**Matching a prescribed volume per atom within a set of crystals that contain oxygen**

Aim: a crystal among 13 crystals that contain oxygen with a volume per atom of 10.978 Å³, within 0.300 Å³. Method: r2SCAN+rVV10 in the unnamed code, one candidate at a time.

I use the known mean atomic mass of each candidate, given in this table:

```
candidate,structure,mean atomic mass (u)
SrGeCO,P3m1,47
SrW2O6,C2/m,61
NbPb2BiO6,Pmm2,81
Cu2Bi2SeSO2,P4mm,86
NiPtO4,P-3m1,53
Sr2MgMoO6,I4/m,39
MgCd2Pb3O6,Imm2,81
Al2Ge2O5,P-3m1,31
BiVO4,P4/nbm,54
TaInO4,P2/c,60
YTaO4,P2/c,56
SnSO,P4/nmm,56
Ba2NbBiO6,Amm2,67
```

Among crystals that contain oxygen, a higher mean atomic mass has mostly gone with a larger volume per atom in earlier results. I let this guide my choice.

The first candidate is BiVO4, which gives 12.463 Å³.

Too high. The next candidate has a lower mean atomic mass: SrGeCO (47 u). The result is 18.855 Å³.

For SrGeCO, the value went the wrong way, contrary to the rule of thumb, so the mean atomic mass does not decide everything. I go on. Since the result exceeds the target, I choose Al2Ge2O5, with a lower mean atomic mass of 31 u. It yields 10.840 Å³.

The result is close enough to 10.978 Å³, so this crystal is my answer.